Looking for a minimum direct gap of 4.012 eV within 0.100 eV among 12 crystals of space group Pnma that contain oxygen, calculating one candidate at a time with r2SCAN in VASP 6.6.1. Before these calculations, all structures had been relaxed with PBEsol. For guidance, the mean atomic mass of each candidate, already known:

| candidate | mean atomic mass (u) |
|---|---|
| NaTaO3 | 50.39 |
| ZrGeO3 | 42.37 |
| La2TiO5 | 50.71 |
| LiTaO3 | 47.18 |
| AlHO2 | 15.00 |
| LaScO3 | 46.37 |
| LaLuO3 | 72.38 |
| HfPbO3 | 86.74 |
| Li3PO4 | 14.47 |
| SrZrO3 | 45.37 |
| ZnSiO3 | 28.29 |
| YAlO3 | 32.78 |

Earlier results for crystals of space group Pnma that contain oxygen show that those with a higher mean atomic mass mostly have a smaller minimum direct gap, which helps pick the next candidate. Li3PO4 goes first and gives 6.611 eV. The last result is above the target, so the search moves to a higher mean atomic mass. La2TiO5, with 50.71 u, gives 4.028 eV. This one fits 4.012 eV within the tolerance, so the search ends here after two runs.